The search described here concerns the biaxial strain in the (0001) plane at which the volume per atom of In6Au2Sn (P-3m1) attains 25.516 Å³, allowing a deviation of 0.080 Å³. It relies on calculations with r2SCAN, run in VASP 6.6.1. Calculations can be performed only at the following settings: -2.4, -1.2, 0, +1.2 and +2.4 %.

An initial calculation at 0 % yields 25.842 Å³. The result so far is too high. The relation that stretching a crystal usually gives it more volume determines the side on which the search continues, and the calculation at -1.2 % yields 25.461 Å³. The value falls within the accepted tolerance, which brings the search to an end after two runs.